**Setting the mean nearest-neighbour distance of YN (rock salt) by variation of biaxial strain in the (111) plane**

The aim was to find the biaxial strain in the (111) plane at which the mean nearest-neighbour distance of YN (rock salt) reached 2.413 Å, within 0.001 Å. This was determined by calculations with LDA in SIESTA 5.4.2. Only the settings -1.5, -1, -0.5 and 0 % were accessible to the calculations.

The initial setting was -1.5 %, for which 2.395 Å was obtained.

The current value was too low, and because stretching a crystal usually moves its atoms apart, the search turned to the side this implied. At -1 % the result was 2.401 Å.

A straight line through the last two results reached the target at about 0.00 %. The nearest available setting was 0 %, which gave 2.413 Å.

This value satisfied the tolerance set for the target, and the search finished after three runs in total.